### Volume per atom of HfZn3Ga3 (R-3m) as a function of share of Ga replaced by Al

Here the volume per atom of HfZn3Ga3 (R-3m) should come out at 17.760 Å³, within 0.008 Å³. The unknown is the share of Ga replaced by Al. We search for it with r2SCAN+SOC runs in the unnamed code. Runs are only possible at 0, 33.3, 66.7 and 100 %.

The first run is at 33.3 %. It gives 17.704 Å³. That is too low. A second point is needed to see the trend. At 100 % the value is 17.852 Å³. A straight line through the last two runs reaches the target at about 59 %. The nearest setting available is 66.7 %. It gives 17.761 Å³. That is close enough to 17.760 Å³. The search stops after three runs.